The task is to find the biaxial strain in its plane at which the mean nearest-neighbour distance of BiTeI (single layer) reaches 3.0976 Å, within 0.0008 Å. This is determined by calculations with LDA in SIESTA. Only the settings -0.75, 0, +0.75 and +1.5 % can be run.

A first calculation at 0 % yields 3.0918 Å. The last value is too low. Because stretching a crystal usually moves its atoms apart, the search moves to +1.5 %. The result there is 3.1027 Å. A straight line through the last two points meets the target at about +0.80 %, so the next run is at +0.75 %, the nearest available setting. It gives 3.0972 Å. This is within the tolerance, and the search ends.